**A screen of films with (110) faces for a chosen electron affinity**

The task was to find a crystal with an electron affinity of 4.058 eV, within 0.070 eV, among 11 films with (110) faces. Calculations used r2SCAN in GPAW, one crystal after another. Before these calculations, the structures were relaxed with PBE.

Earlier calculations gave the band gap of each candidate. The table lists them.

| candidate | crystal structure | film | band gap (eV) |
|---|---|---|---|
| SiC(110) | zinc blende | 12.4 Å, H-capped | 2.2 |
| LiAgSi4N6(110) | – | 9 Å, Ag at the surface | 2.3 |
| ZrGeTe4(110) | Cmc2_1 | 11.5 Å | 0.5 |
| SiGe(110) | zinc blende | 4.0 Å, H-capped | 2.4 |
| GaP(110) | zinc blende | 9.7 Å | 1.3 |
| InCuTe2(110) | I-42d | 8.9 Å | 0.9 |
| GaCuSe2(110) | I-42d | 8.0 Å | 1.2 |
| CsI(110) | CsCl type | 9.9 Å | 4.0 |
| BeS(110) | zinc blende | 15.5 Å | 3.3 |
| InP(110) | zinc blende | 8.4 Å | 1.5 |
| GaAs(110) | zinc blende | 14.2 Å | 1.1 |

Earlier results for films with (110) faces showed a pattern. Those with a larger band gap mostly had a smaller electron affinity. This guided the choice.

A first calculation on BeS(110) gave an electron affinity of 3.505 eV.

That was too low. So a crystal with a smaller band gap came next: SiGe(110), with 2.4 eV. It gave 2.785 eV.

SiGe(110) did not follow the rule. Its result moved away from the target. Band gap alone did not decide the outcome. We continued. To bring the value up, a candidate with a smaller band gap is needed. GaAs(110), whose band gap is 1.1 eV, gives 4.068 eV.

This was the one. It met the target of 4.058 eV, and the search ended after three runs.